Here we search among 14 crystals that contain lanthanum for one with a density of 6.2 g/cm³, within 0.3 g/cm³. Each candidate is calculated in turn with PBEsol in VASP.

The table below lists the known mean atomic mass of each candidate.

```
candidate           structure  mean atomic mass (u)
LaTiNO2            I2_12_12_1                 46.56
KLaTiO4                  I4mm                 41.41
LaAlAu3Si                P2/m                130.81
LaCrO3       cubic perovskite                 47.78
La2ScIn9                P-3m1                113.01
LaVGe4                   F222                 80.06
LaYB4C4                  P4/m                 31.91
La2Zn6Si3Pb             P-6m2                 80.13
LaScSe3                  Pnma                 84.16
La2PtSnO6                 R-3                 68.76
La2CdAu4Ge               R-3m                156.34
La2CrFeO6                 R-3                 48.17
La2PtGeO6                 R-3                 64.15
LaScTaNbO8                 P2                 48.81
```

Among crystals that contain lanthanum, a higher mean atomic mass has mostly gone together with a higher density in earlier results. This helps us decide which candidate to try.

For the first candidate, LaVGe4, the calculation gives 7.0 g/cm³.

The value is too high. La2PtSnO6 has a lower mean atomic mass, namely 68.76 u, so it comes next, giving 8.4 g/cm³.

The result for La2PtSnO6 moved away from the target, against the rule of thumb, so the mean atomic mass is not all that counts. We carry on with the search. To bring the result down, we choose LaYB4C4, whose mean atomic mass is lower at 31.91 u. The calculation gives 5.0 g/cm³.

From the last two results, a straight line reaches the target at a mean atomic mass of about 44.92 u. We take LaTiNO2 (46.56 u), the nearest remaining candidate, and get 6.4 g/cm³.

So LaTiNO2 is the crystal we were looking for, with 6.4 g/cm³, found after four runs.